This search looks for the share of N replaced by Se that brings the lattice parameter a of MgSiN2 (Pna2_1) to 5.29 Å. A deviation of up to 0.01 Å is accepted. All runs use HSE06 in the unnamed code. The set of possible settings was limited to 0, 3.12, 6.25 and 12.5 %.

The first run, at 12.5 %, gives 5.49 Å. Since the first setting lies at one end of the range, a result that is too high leaves only one side open. The search moves to 3.12 %. This run gives 5.33 Å. By a linear estimate, the target lies at roughly 0.8 %. The run is made at 0 %, the nearest available setting. It returns 5.27 Å. No setting meets the target of 5.29 Å. The neighbouring settings 0 % and 3.12 % give results on either side of it, but neither lies within the tolerance. The closer of the two is 0 %, with 5.27 Å. A straight line between the two results reaches the target at about 1.0 %.